The question here is at which strain along [100] under uniaxial stress the band gap of WBr2O2 (Pmma) reaches 0.574 eV, within 0.008 eV. Calculations with rev-vdW-DF2 in Quantum ESPRESSO are used to answer it. The available settings are limited to -1, -0.5, 0, +0.5 and +1 %, and no runs are possible between or beyond them.

A first run at 0 % gives 0.599 eV.

The value is too high, and a single run does not indicate the direction. A second run at -0.5 % therefore follows, and it gives 0.648 eV.

That step was in the wrong direction. We turn around and run at +1 %, which gives 0.523 eV.

The straight line through the last two points crosses the target at about +0.39 %. Running at +0.5 %, the closest available setting, gives 0.558 eV.

No available setting meets the tolerance. The target of 0.574 eV lies between the results for the neighbouring settings 0 % and +0.5 %, but neither result is close enough. The nearer one is +0.5 %, at 0.558 eV. A straight line between the two results reaches 0.574 eV at about +0.30 %.

The table below lists every run described above, in the order in which they were carried out.

| strain (%) | band gap (eV) |
|---|---|
| 0 | 0.599 |
| -0.5 | 0.648 |
| 1 | 0.523 |
| 0.5 | 0.558 |